The question here is which of 8 crystals of two elements has a bulk modulus of 152 GPa, within 7 GPa. The bulk modulus is calculated with SevenNet-0 in SevenNet 0.13.0, one candidate at a time. The table below lists the mean nearest-neighbour distance of each candidate, taken from earlier calculations.

```
candidate           mean nearest-neighbour distance (Å)
Al5Ag2 (R-3m)                                    2.8055
CdSe (zinc blende)                               2.6899
MoB2 (P6_3/mmc)                                  1.9429
ZnTe (wurtzite)                                  2.6772
HfS2 (P2_1/c)                                    2.5464
Ni7Pd (Pmmm)                                     2.4580
CoAg2 (CdI2 type)                                2.7253
MnNi (P4/mmm)                                    2.5254
```

In earlier results for crystals of two elements, the mean nearest-neighbour distance and the bulk modulus mostly move in opposite directions, those with a larger mean nearest-neighbour distance having a lower bulk modulus. We follow this trend in choosing.

1. For CdSe, the first candidate, the result is 45 GPa.
2. This is too low, so we turn to a crystal with a smaller mean nearest-neighbour distance: Ni7Pd, with 2.4580 Å. It gives 218 GPa.
3. Following a straight line through the previous two results leads to a mean nearest-neighbour distance of about 2.5465 Å, so the next candidate is HfS2, at 2.5464 Å. It gives 65 GPa.
4. Joining the two most recent results by a straight line, the target should lie at a mean nearest-neighbour distance of roughly 2.4961 Å. We therefore try MnNi (2.5254 Å) and obtain 154 GPa.

This is the crystal that was sought, so the search ends here.